Finding the strain along [111] under uniaxial stress that gives Ni3Ge (Cu3Au type) a chosen density

At which strain along [111] under uniaxial stress does the density of Ni3Ge (Cu3Au type) come to 9.652 g/cm³, within 0.005 g/cm³? Calculations with LDA in VASP 6.6.1 give the answer. Calculations are available only at the following settings: -0.8, 0, +0.8 and +1.6 %.

A first calculation at +1.6 % yields 9.583 g/cm³. We know that stretching a crystal usually lowers its density. With the value too low, the next run uses +0.8 % and gives 9.620 g/cm³. Drawing a straight line through the last two results, we expect the target at about +0.11 %. The run at 0 %, the nearest setting we can use, gives 9.655 g/cm³. This is within the tolerance, so the search stops here.